We search 14 crystals that contain mercury for a maximum zone-centre phonon frequency without LO shift of 327 cm⁻¹, with a tolerance of 8 cm⁻¹. Candidates are calculated one by one using AM05 in SIESTA.

For guidance we use the mean atomic mass, which is known for all candidates:

| candidate | structure | mean atomic mass (u) |
|---|---|---|
| Li2HgBi | F-43m | 105.86 |
| HgZnTe2 | R3m | 130.29 |
| Hg3SeS2 | Imm2 | 124.14 |
| NaAgHgTe2 | P-4m2 | 117.33 |
| MgHg2Te3 | P3m1 | 134.71 |
| KHgAs | P6_3mc | 104.87 |
| HgSe | zinc blende | 139.78 |
| Mg3HgSe2S2 | Cmm2 | 61.95 |
| NaSc2HgTe4 | P4/mmm | 102.99 |
| ZnHgSe2 | R3m | 105.98 |
| HgTe | zinc blende | 164.09 |
| Hg4Se3S | P3m1 | 133.92 |
| Zn2CdHgS4 | Cm | 71.50 |
| HgS | zinc blende | 116.33 |

For crystals that contain mercury, earlier results link a higher mean atomic mass to a lower maximum zone-centre phonon frequency without LO shift in most cases. The choice of candidates follows this rule. For HgZnTe2, the first candidate, the calculation gives 190 cm⁻¹. The value is too low. Zn2CdHgS4, with a lower mean atomic mass of 71.50 u, comes next and gives 325 cm⁻¹. The search ends with this crystal, which meets the target after two runs.